**Search among crystals of space group I-4m2 for a wanted minimum direct gap**

Among 11 crystals of space group I-4m2, we looked for a crystal with a minimum direct gap of 0.6 eV, within 0.1 eV. Each candidate was calculated separately with PBE+D3 in CP2K. Before the search began, we collected the formation energy of each candidate from earlier calculations, as shown in the table.

```
candidate,formation energy (eV/atom)
GaIn2P3,-0.31
Ca4SbBr2N,-1.42
Al3Ga4SbAs6,-0.37
MgCd2Te3,-0.55
MgCd2Se3,-0.81
Al3Ga4As6P,-0.45
AlGa2SbAs2,-0.32
AlGa2As2P,-0.44
In2BP3,0.02
MgZn2Te3,-0.56
Ge2CO2,-0.61
```

Previous results for crystals of space group I-4m2 pointed to a smaller minimum direct gap in those with a higher formation energy, and this served as the guide for the search. Ge2CO2 was taken first, and its minimum direct gap came out at 1.4 eV. Since the value was too high, the next candidate had a higher formation energy. This was In2BP3, with a formation energy of 0.02 eV/atom, and it gave 0.3 eV. A straight line through the last two results put the target at a formation energy of about -0.15 eV/atom. Of the candidates left, GaIn2P3 came nearest, at -0.31 eV/atom, and it gave 0.7 eV. This was the crystal we had been looking for, and the search ended there.